At which pressure does the minimum direct gap of AlGaBN3 (P3m1) reach 4.74 eV, within 0.01 eV? Calculations with HSE06@PBE in GPAW 26.7.0 answer this. Geometries come from an earlier relaxation with PBE. Sampling is restricted to 0, 1.5, 3, 4.5 and 6 GPa, with nothing in between.

Starting at 0 GPa yields 4.58 eV. Too low: that was the outcome of the first run, made at the end of the available range. With the search now confined to one side, 1.5 GPa is tried next and gives 4.64 eV. A straight line through the last two runs reaches the target at about 4.0 GPa. The nearest available setting, 4.5 GPa, gives 4.74 eV. This falls within the tolerance, so the search for 4.74 eV ends with three runs.